Sn (diamond): the thickness of a hydrogen-capped film with (001) faces needed for a wanted minimum direct gap

At which thickness of a hydrogen-capped film with (001) faces does the minimum direct gap of Sn (diamond) reach 0.98 eV, within 0.06 eV? I answer this with PBE calculations in GPAW 26.7.0. The settings I can compute are limited to 5, 6.6, 8.3 and 10 Å.

I start at 8.3 Å and obtain 0.77 eV. The value falls short of the target. With only one run I cannot tell which way to go, so I try 5 Å, which gives 1.58 eV. The results at 5 Å and 8.3 Å bracket the target. I try 6.6 Å in between and get 1.00 eV. The value is close enough to 0.98 eV, so I end the search after three runs.